### Screening of crystals of space group R3m for a target minimum direct gap

Among 10 crystals of space group R3m, the aim was to find one with a minimum direct gap of 1.4 eV within 0.1 eV. The minimum direct gap was calculated for one candidate at a time with HSE06 in VASP. Prior to these calculations, the structures were relaxed with r2SCAN.

The following table gives the mean atomic mass of each candidate, which was available beforehand.

| candidate | mean atomic mass (u) |
|---|---|
| MgZn2S3 | 42 |
| CdPbTeSe | 132 |
| ZrTiSn2O6 | 47 |
| In2O3 | 56 |
| Sn2AsP | 86 |
| NbCu3Se3S | 69 |
| Zn3CdSe2S2 | 66 |
| Zn2BeS3 | 39 |
| AgSbS2 | 73 |
| Al3Ga2Sb4P | 74 |

For crystals of space group R3m, previous results indicated that a higher mean atomic mass was mostly accompanied by a smaller minimum direct gap. This trend was used to choose the next candidate.

A first calculation for MgZn2S3 yielded a minimum direct gap of 3.6 eV.

The value was above the target. A crystal with a higher mean atomic mass, Sn2AsP at 86 u, was calculated next and yielded 1.8 eV.

The result was too high, so a crystal with a higher mean atomic mass was chosen next: CdPbTeSe, with a mean atomic mass of 132 u. It gave 1.3 eV.

This crystal was therefore the one sought, and the search ended.